We sought, among 15 crystals of three elements, one with a mean nearest-neighbour distance of 2.6545 Å, within 0.0400 Å. The mean nearest-neighbour distance was calculated for one candidate at a time, using PBE in VASP 6.6.1.

For every candidate, the mean atomic mass is available beforehand, as listed below.

```
candidate  structure  mean atomic mass (u)
TaVN            P3m1                  82.0
ScZr2Al      Heusler                  63.6
Ru4SiSn3          R3                  98.6
AlCuRu2         Pmm2                  73.2
AlHO2           Pnma                  15.0
TiMoN2           R3m                  43.0
Al7GaN8         P3m1                  23.2
YAlN2         P4/mmm                  36.0
Si3GeSn4        Pmm2                  79.0
NbMnBi2        P-3m1                 141.5
AlNi6Sn2       P-62m                  68.5
Co3Bi2S2        C2/m                  94.1
MnAl2B6         R-3m                  19.3
Al3PN2          Imm2                  23.3
Cu2AuPt        F-43m                 129.8
```

Earlier results for crystals of three elements show that those with a higher mean atomic mass mostly have a larger mean nearest-neighbour distance, and this trend guided the choice of candidates. Starting with TiMoN2, we obtain a mean nearest-neighbour distance of 1.9804 Å. With the value below the target, we turned to Ru4SiSn3, whose mean atomic mass is higher at 98.6 u, giving 2.5330 Å. Being too low, the value calls for a higher mean atomic mass. For Cu2AuPt, with 129.8 u, the result is 2.6761 Å. Accordingly, this is the crystal being sought, found after three runs.